# Sc3InN4 (R-3m): strain along [0001] under uniaxial stress needed for a given effective hole mass

Target: effective hole mass of 0.57 mₑ for Sc3InN4 (R-3m), within 0.01 mₑ. Setting to vary: strain along [0001] under uniaxial stress. Calculations with PBEsol in VASP. Settings are limited to -4.5, -3, -1.5 and 0 %. Other values cannot be run.

At 0 % the value is 0.39 mₑ. The first run used the setting at one end of the range. Its value was too low. Only settings on one side are left, so -3 % is next. It gives 0.57 mₑ. This meets the target of 0.57 mₑ. Done after two runs.